It is asked at which shear strain between [11-20] and [1-100] the band gap of Li8ZrO6 (R-3) reaches 4.93 eV, within 0.01 eV. The question is answered by calculations with PBE in SIESTA. The geometries had been obtained in advance by relaxation with PBEsol. The settings open to calculation are restricted to 0, +1.8, +3.6 and +5.4 %.

The search is begun at +5.4 %, where 4.87 eV is obtained.

A value that is too low was obtained in the first run, which used the end point of the range of settings. The remaining settings all lie on one side of it, and +3.6 % is taken next. It gives 4.93 eV.

The tolerance is thereby met, and no further runs are needed.